The question was at which share of Ti replaced by Zr the lattice parameter b of TiCu (Amm2) reached 2.872 Å, within 0.004 Å. It was answered with SevenNet-0 calculations in SevenNet 0.13.0. Runs were available for 0, 5.56, 8.33 and 16.67 %, and only for these.

The search began at 0 %, which gave 2.836 Å.

The first run used a setting at one end of the range and gave a value that was too low. The search therefore moved to the only side left and tried 8.33 %, which gave 2.872 Å.

The target was reached at 8.33 %, with 2.872 Å. The search took two runs.